# Searching crystals of space group P-43m that contain selenium for a chosen density

Which of 10 crystals of space group P-43m that contain selenium has a density of 2.80 g/cm³, within 0.10 g/cm³? We answer this by calculating the density with PBEsol+D3 in SIESTA, one candidate after the other.

We already have the mean atomic mass for all candidates, as listed here.

| candidate | mean atomic mass (u) |
|---|---|
| Hg4TeSe3 | 146 |
| Cd4Se3S | 90 |
| Cd4TeSe3 | 102 |
| Cd4SeS3 | 78 |
| BaNa3LuSe4 | 77 |
| Mg4TeSe3 | 58 |
| CsK3Na4Se4 | 55 |
| Cs3KNa4Se4 | 70 |
| Na3CaLuSe4 | 67 |
| Zn4TeSe3 | 78 |

Among crystals of space group P-43m that contain selenium, a higher mean atomic mass has mostly gone with a higher density in earlier results, and the search uses this to choose the next candidate.

We start with Cd4SeS3, which gives 5.18 g/cm³. That is too high, so the next candidate has a lower mean atomic mass: CsK3Na4Se4, with 55 u. It gives 2.77 g/cm³. Its result is within the tolerance, so the search stops here with this crystal as the answer.